Which of these 11 crystals that contain cadmium has a formation energy of −1.5258 eV/atom, within 0.0600 eV/atom? To find out, I calculate the formation energy for one candidate at a time with PBE in Quantum ESPRESSO. From earlier calculations, the mean nearest-neighbour distance of each candidate is already known. Here they are:

```
candidate           mean nearest-neighbour distance (Å)
MgZn3CdSe5 (R3m)                                  2.515
GaInCdO4 (Imma)                                   2.084
Zn3CdO4 (P3m1)                                    2.015
Zn3CdTe4 (P3m1)                                   2.700
Cd7Te6Se (R-3m)                                   3.021
Mg2Cd2Te3Se (Amm2)                                2.738
Sr3CdF8 (Pm-3m)                                   2.458
MnCd (CsCl type)                                  2.846
Cd6PbS7 (R3m)                                     2.589
MgGa4CdO8 (F-43m)                                 2.031
CdSnTeSe (P4/mmm)                                 3.019
```

In earlier results for crystals that contain cadmium, the ones with a larger mean nearest-neighbour distance were mostly also the ones with a higher formation energy, and that guided the order of the search.

The first calculation, for Cd7Te6Se, gave −0.2977 eV/atom. The value is too high, so the next choice was Cd6PbS7, whose mean nearest-neighbour distance is smaller at 2.589 Å. It came out at −0.5945 eV/atom. Too high, so the search moved to a smaller mean nearest-neighbour distance. The next candidate, GaInCdO4 with 2.084 Å, gave −1.5155 eV/atom. With −1.5155 eV/atom, GaInCdO4 meets the target of −1.5258 eV/atom. In all, this took three runs.